The goal is the biaxial strain in the (110) plane at which GaIn3N4 (P-43m) has a density of 6.68 g/cm³, to within 0.02 g/cm³. Each run uses PBEsol in VASP. Calculations can be done for 0, +1.2, +2.4 and +3.6 % and for no other setting.

Start at 0 %. This gives 6.79 g/cm³. The value so far is too high. Since stretching a crystal usually lowers its density, the next setting is +2.4 %. It gives 6.58 g/cm³. The linear estimate from the last two runs is about +1.3 %. We take +1.2 %, the nearest available, and obtain 6.69 g/cm³. That is within the tolerance, so no further run is needed. Total: three runs.